Goal: find among 12 crystals of four elements one with a transverse speed of sound of 3.424 km/s within 0.080 km/s. Candidates are calculated one after another using PET-MAD-S 1.6 in UPET 0.3.1.

The mean atomic mass is already known for every candidate:

| candidate | structure | mean atomic mass (u) |
|---|---|---|
| RbKZrF6 | P-3m1 | 36.6 |
| GaIn3Sb2P2 | Fmm2 | 90.0 |
| GaIn3Sb2As2 | Pmm2 | 100.9 |
| GaIn2Sb2As | Imm2 | 103.0 |
| ZnBePb2As4 | Ama2 | 98.6 |
| CsRbSr2Cl6 | Amm2 | 60.6 |
| CdPbAsP | P-4 | 106.4 |
| Nb3VC2N2 | P-6m2 | 47.7 |
| NbInSi2O8 | I-4m2 | 32.7 |
| ZrHfTiN3 | Imm2 | 59.9 |
| Ta2Nb4AsP5 | Cm | 80.3 |
| Si8Ge6Sn3Pb3 | Pm | 81.9 |

Earlier results for crystals of four elements show a trend. Those with a higher mean atomic mass mostly have a lower transverse speed of sound. This guides the choice of the next candidate.

1. Candidate 1 is CdPbAsP. The calculated transverse speed of sound is 1.847 km/s.
2. Too low. So the next pick has a lower mean atomic mass. ZrHfTiN3, with 59.9 u, gives 3.914 km/s.
3. The value is too high, so the search moves to a higher mean atomic mass. Ta2Nb4AsP5 has 80.3 u, and its result is 3.445 km/s.

This is the crystal that was looked for. The search ends here.